The aim here is to find the thickness of a film with (110) faces at which ZnO (zinc blende) has a band gap of 1.053 eV to within 0.010 eV. We address this with LDA in GPAW. We used structures that had previously been relaxed with r2SCAN. Runs are available at 6.4, 8, 9.7 and 11.3 Å and at no other settings.

At 6.4 Å, the starting point, the result is 1.317 eV. Because the first run was already at a limit of the range and came out too high, the remaining choices all fall on one side. 8 Å was next in line and produced 1.200 eV.

The direction was right, but the step was too small. A run at 9.7 Å gives 1.116 eV. Since the previous step had not gone far enough, we moved further in the same direction, to 11.3 Å, which gives 1.056 eV. The result falls within the tolerance, so this setting is the one we keep.

The runs are gathered below, in the same order in which they were performed.

| thickness (Å) | band gap (eV) |
|---|---|
| 6.4 | 1.317 |
| 8 | 1.200 |
| 9.7 | 1.116 |
| 11.3 | 1.056 |